Which biaxial strain in the (10-10) plane gives Nb2CN (R-3m) the strain normal to the plane we want?

At which biaxial strain in the (10-10) plane does the strain normal to the plane of Nb2CN (R-3m) reach 0.5 %, within 0.1 %? I answer this with PBEsol calculations in VASP. I can only run the calculations at -1.5, -0.75, +0.75 and +1.5 %, so the answer must be picked from these settings.

The first calculation is at +1.5 %. It gives −1.0 %. With the value too low, I look at what we know: a crystal that is stretched in a plane usually gets thinner across it. This points me to +0.75 %, and that run gives −0.5 %. According to a linear estimate from the last two runs, about −0.75 % should hit the target. The nearest available choice is −0.75 %. It yields 0.5 %. That is within the tolerance, which ends the search.